### Maximum zone-centre phonon frequency without LO shift of AlBN2 (P-6m2) as a function of pressure

This search uses PBE+D3(BJ) in VASP 6.6.1 to find out at which pressure the maximum zone-centre phonon frequency without LO shift of AlBN2 (P-6m2) comes to 1250.3 cm⁻¹, within 2.0 cm⁻¹. Runs can be done only at 0, 1, 2 and 4 GPa, and at no other settings.

The search opens with a run at 0 GPa. The result is 1231.8 cm⁻¹. Run one used an extreme setting, and its value was too low. That leaves settings on one side only, and 1 GPa comes next, giving 1238.5 cm⁻¹. A linear estimate from the last two runs points to about 2.8 GPa. The closest setting we can use is 2 GPa, and it gives 1244.5 cm⁻¹. Since the last step helped but fell short, we continue to 4 GPa. The result is 1255.7 cm⁻¹. Between 2 GPa and 4 GPa, two adjacent settings, the result passes 1250.3 cm⁻¹, yet neither one lands within tolerance. The nearest is 4 GPa, giving 1255.7 cm⁻¹. A linear estimate places the crossing near 3.0 GPa.